## Finding the biaxial strain in the (100) plane that gives Ta2VC3 (Immm) a chosen volume per atom

At which biaxial strain in the (100) plane does the volume per atom of Ta2VC3 (Immm) reach 10.004 Å³, within 0.030 Å³? This section answers the question with PBEsol calculations in GPAW. Keep in mind that the settings are fixed in advance. Only -2.4, -1.2, 0, +1.2 and +2.4 % can be used.

The first run, at 0 %, gives 10.354 Å³. We know that stretching a crystal usually gives it more volume. With the current value too high, this points to -1.2 % as the next setting, which gives 10.184 Å³. A linear estimate from the last two runs puts the target near -2.5 %. The nearest setting we can use is -2.4 %. It gives 10.015 Å³. That is close enough to 10.004 Å³, and no further runs are needed.